At which thickness of a film with (010) faces does the mean nearest-neighbour distance of K2TaAgS4 (Fddd) come to 2.5359 Å, within a tolerance of 0.0010 Å? To answer this, a series of PET-OMat-S calculations was run in UPET. Calculations are available only at 6.8, 10.1, 13.5 and 16.9 Å, so the answer can be given only in terms of these settings.

The first setting tried is 16.9 Å, which gives 2.5617 Å. The opening run used a setting at the limit of the range, and its value turned out to be too high. This left only one side of the range open, so the search moved on to 10.1 Å, where the value was 2.5429 Å. The change went the right way without going far enough, so a run further along, at 6.8 Å, follows. It gives 2.5364 Å. Since this agrees with the target of 2.5359 Å within the tolerance, no further runs are needed.